We search 10 crystals that contain iron for one with a minimum direct gap of 0.99 eV, within 0.09 eV, and calculate each candidate in turn with mBJ in VASP. All structures come from a prior relaxation with PBEsol.

The known mean atomic mass of every candidate appears in the following table.

```
candidate  structure  mean atomic mass (u)
FeF2          rutile                    31
AlFe2SbO6         R3                    36
NaFeSe2     P4_12_12                    59
MgZnFeH6       F-43m                    17
ScAlFe2O6         R3                    28
CaMgFeH6       F-43m                    14
SrMgFeH6       F-43m                    19
FeAs4           C2/c                    71
AlFe2BiO6         R3                    44
LaAlFe2O6         R3                    37
```

Earlier results for crystals that contain iron show that those with a higher mean atomic mass mostly have a smaller minimum direct gap. We use this to guide the choice.

First comes MgZnFeH6, with a result of 3.15 eV.

We need a lower result, so we take NaFeSe2, with a higher mean atomic mass of 59 u. The calculation gives 0.92 eV.

The search therefore ends with this crystal as the one we are looking for.